Which of 10 crystals that contain zinc has a Debye temperature of 321 K, within 10 K? The Debye temperature is computed one candidate at a time with SevenNet-0+D3(BJ) in SevenNet 0.13.0.

The volume per atom of every candidate is already known from previous calculations:

\begin{tabular}{lr}
\hline
candidate & volume per atom (Å³) \\
\hline
MgHf2ZnO6 (R3) & 11.545 \\
MnZnCd2Te4 (Cm) & 31.738 \\
ZnCdSiGeO6 (R3) & 10.354 \\
Zn2GeSnO6 (R3) & 10.883 \\
ZnAlGaSiAs4 (I-4) & 22.256 \\
LaZnPO (P4/nmm) & 17.460 \\
Mg2Zn3Cd2Te7 (R3m) & 31.315 \\
MgZnIn4O8 (F-43m) & 13.009 \\
ZnSe (zinc blende) & 22.737 \\
LaZnSbO (P4/nmm) & 20.827 \\
\hline
\end{tabular}

Among crystals that contain zinc, those with a larger volume per atom have mostly had a lower Debye temperature in earlier results. That guides which candidate to try.

First up: Mg2Zn3Cd2Te7, giving 161 K.

Fell short. Next, LaZnSbO, whose volume per atom is smaller at 20.827 Å³, gives 224 K.

As the value fell short of the target, MgHf2ZnO6, whose volume per atom is smaller at 11.545 Å³, was calculated next and gave 408 K.

By a linear estimate the target needs a volume per atom of about 15.934 Å³. I ran LaZnPO (17.460 Å³), the nearest remaining, and got 323 K.

It matches 321 K, which ends the search after four runs.